Among 13 crystals of space group Amm2, which one has a minimum direct gap of 3.701 eV? The tolerance is 0.080 eV. Candidates are calculated one after another with PBEsol in the unnamed code. Earlier calculations provide one mean nearest-neighbour distance per candidate. The table lists these values.

| candidate | mean nearest-neighbour distance (Å) |
|---|---|
| Al3InAs4 | 2.474 |
| Be7HgTe2Se6 | 2.267 |
| NbPb2BiO6 | 2.061 |
| Al3InP4 | 2.385 |
| Al3InN4 | 1.921 |
| Al4SiSnO10 | 1.831 |
| In4AsP3 | 2.556 |
| Sr2ZrPbO6 | 2.163 |
| Al3InSb4 | 2.681 |
| SrNb6O16 | 1.961 |
| Al4As3P | 2.416 |
| BaSrZn2S2O2 | 2.246 |
| ZrHf2TiO8 | 1.999 |

Among crystals of space group Amm2, a larger mean nearest-neighbour distance mostly goes with a smaller minimum direct gap. The search uses this rule to choose the next candidate. The first candidate is Al3InP4. Its minimum direct gap comes out as 1.378 eV. The target is higher than this result. A candidate with a smaller mean nearest-neighbour distance is therefore chosen. Al4SiSnO10, at 1.831 Å, gives 3.723 eV. Al4SiSnO10 meets the target with 3.723 eV. The search took two runs.